# Finding the strain along [110] under uniaxial stress that gives CdTe (zinc blende) a chosen transverse strain

The target is a transverse strain of 0.9 % for CdTe (zinc blende), within 0.1 %, and the variable to adjust is the strain along [110] under uniaxial stress. Each run was a calculation with PET-OMat-S+D3(BJ) in UPET 0.3.1. The calculations were limited to the settings -2.4, -1.2, +1.2 and +2.4 %. Any answer therefore refers to one of these values rather than to a point in between.

I started at +1.2 %, which gives −0.5 %. It is known that a crystal that is stretched in one direction usually shrinks across it. As the result up to this point was too low, this pointed towards −2.4 %, which gave 0.8 %. This is within the tolerance, so the search ended here.